It is to be determined at which strain along [1-100] under uniaxial stress the transverse strain of NbSiC2 (P3m1) is 0.17 %, with a tolerance of 0.03 %. PBEsol calculations in Quantum ESPRESSO 7.5 are used for this. Runs are possible at -1.5, -0.75, +0.75 and +1.5 % and at no other settings.

A first run was made at +1.5 %, giving -0.34 %.

Because a crystal that is stretched in one direction usually shrinks across it, a value that is too low indicates on which side the next setting should lie. The run is therefore made with +0.75 %. It gives -0.17 %.

A straight line through the last two runs reaches the target at about -0.75 %. The nearest available setting, -0.75 %, was run next and gave 0.18 %.

As the target is reached within the tolerance, the search is stopped. Three runs were made in all.